## Strain along [110] under uniaxial stress and the volume per atom of ZnGa2O4 (spinel)

This section asks one question. What strain along [110] under uniaxial stress gives ZnGa2O4 (spinel) a volume per atom of 10.520 Å³, within 0.009 Å³? Runs with PBEsol in VASP settle it. We can compute results at -1.5, 0, +1.5 and +3 %, and at no other setting.

First, a run at +1.5 %. It gives 10.464 Å³.

The value so far is too low. It is known that stretching a crystal usually gives it more volume. The next run therefore used +3 % and gave 10.523 Å³.

This matches the target within the tolerance, so the search ends after two runs.